# Selection of a crystal by lattice parameter a from crystals with the Heusler structure that contain palladium

Calculations with PBEsol in VASP were made for one candidate after another, to find among 13 crystals with the Heusler structure that contain palladium one with a lattice parameter a of 6.084 Å within 0.030 Å. The mean atomic mass was already known for every candidate, as listed below.

```
candidate  mean atomic mass (u)
MnPd2Ge                      85
YPd2Pb                      127
Zn2AuPd                     109
LiTiPd2                      67
MnGaPd2                      84
AgPd2Ge                      98
CuPd2Ge                      87
LuPd2Pb                     149
Ag2PdSn                     110
YInPd2                      104
Li2CdPd                      58
AuPd2Ge                     121
AgAuPd2                     129
```

Since earlier results for crystals with the Heusler structure that contain palladium had mostly paired a higher mean atomic mass with a larger lattice parameter a, this relation was used to pick the next candidate. The search started with MnPd2Ge, for which the result was 6.121 Å. A result that high called for a lower mean atomic mass. The next candidate, MnGaPd2, with a mean atomic mass of 84 u, gave 6.098 Å. This crystal met the tolerance, and the search stopped after two runs.